This search looks for the biaxial strain in the (0001) plane at which the mean nearest-neighbour distance of PtRh2Ru3 (P3m1) equals 2.6407 Å, to within 0.0006 Å. All runs are done with PET-OMat-S in UPET 0.3.1. Runs can only be done at -3, -2, -1 and 0 %.

The first setting is −2 %, and it gives 2.6368 Å. The current result is too low, and stretching a crystal usually moves its atoms apart. The search therefore continues with 0 %, which gives 2.6422 Å.

A linear estimate from the last two runs points to about −0.6 %. The closest setting on offer is −1 %. It gives 2.6393 Å. The target of 2.6407 Å falls between two neighbouring settings, −1 % and 0 %. Neither result is close enough. The closer of the two is −1 %, which gives 2.6393 Å. Drawing a straight line between the results, the target corresponds to about −0.5 %.